The task is to find the share of As replaced by Sb at which the lattice parameter c of MgGeAs2 (I-42d) reaches 12.109 Å, within 0.050 Å. We answer it with PET-OMat-S+D3(BJ) calculations in UPET. Calculations are available only at 0, 25, 50, 75 and 100 %, so the answer has to be chosen from among these settings.

The first run, at 0 %, gives 11.098 Å. We started at one end of the available settings, and the value there is too low. Only the settings on the opposite side can help, so the next run uses 50 % and yields 11.610 Å.

On a straight line through the last two points, the target lies at about 99 %. The closest setting we can use is 100 %, and there the result is 12.091 Å. Since this lies within the tolerance of the target value, we stop here, having made three runs in total.